We searched for the biaxial strain in the (001) plane that brings the density of Ti4Si3Ge (P2/m) to 4.85 g/cm³ within 0.01 g/cm³, calculating each setting with PET-OMat-S in UPET. The available runs are restricted to -1.2, 0, +1.2 and +2.4 %, and intermediate settings were not computed.

We started at 0 %, which gives 4.79 g/cm³.

It is known that stretching a crystal usually lowers its density. As the value so far is too low, the search turned to -1.2 %, where the result was 4.85 g/cm³.

This lies within the tolerance around the target of 4.85 g/cm³, so the search ends after two runs.